## Finding the biaxial strain in the (0001) plane that gives BaAlGe (P-6m2) a chosen Fermi velocity

Calculations with PBEsol in FLEUR are used to find out at which biaxial strain in the (0001) plane the Fermi velocity of BaAlGe (P-6m2) equals 4.601 ×10⁵ m/s, within 0.010 ×10⁵ m/s. A relaxation with PBE preceded these calculations and provided the crystal structures. Only the following settings are available for runs: 0, +0.75, +1.5 and +2.25 %.

We begin at 0 % and obtain 4.476 ×10⁵ m/s.

An initial calculation at the limit of the range gave a value below the target. Only settings in one direction are therefore left, and +1.5 % follows with 4.575 ×10⁵ m/s.

The last step went the right way but not far enough, so we go further, to +2.25 %. This gives 4.636 ×10⁵ m/s.

No setting meets the target of 4.601 ×10⁵ m/s. Its value lies between the results for the neighbouring settings +1.5 % and +2.25 %, but both miss the tolerance. The nearer one is +1.5 %, which gives 4.575 ×10⁵ m/s. Interpolating linearly between them, the target would be reached at about +1.82 %.